The aim is to identify which of 12 crystals of three elements has an elastic constant C12 of 46.52 GPa within 4.00 GPa. Candidates are calculated one after another with r2SCAN in the unnamed code. Earlier calculations provide the volume per atom for each candidate. These values are collected below.

| candidate | volume per atom (Å³) |
|---|---|
| Cu2AgRu (P3m1) | 13.6 |
| NbAu3Se4 (P-43m) | 27.8 |
| BaCd2P2 (P-3m1) | 25.7 |
| ScInN2 (R-3m) | 12.0 |
| TiIr2W (P4/mmm) | 14.9 |
| InCuAg2 (I-4m2) | 16.9 |
| ZnHgS2 (P6_3mc) | 22.6 |
| La3Te2S (I4/mmm) | 31.5 |
| HgZnTe2 (P6_3mc) | 31.9 |
| HfNbN (P4/nmm) | 14.1 |
| ThAl8Cu4 (I4/mmm) | 15.4 |
| MgHgS2 (P4/mmm) | 19.6 |

In earlier results for crystals of three elements, the elastic constant C12 is mostly lower when the volume per atom is larger. The selection of candidates is based on this.

The search starts with HfNbN, which gives 128.08 GPa.

This result is above the target, so a crystal with a larger volume per atom is taken next: BaCd2P2, whose volume per atom is 25.7 Å³. It gives 31.10 GPa.

A linear estimate from the last two results places the target near a volume per atom of 23.9 Å³. The closest remaining candidate is ZnHgS2, at 22.6 Å³, which yields 50.31 GPa.

The search is complete after three runs: ZnHgS2 gives 50.31 GPa, which meets the target of 46.52 GPa.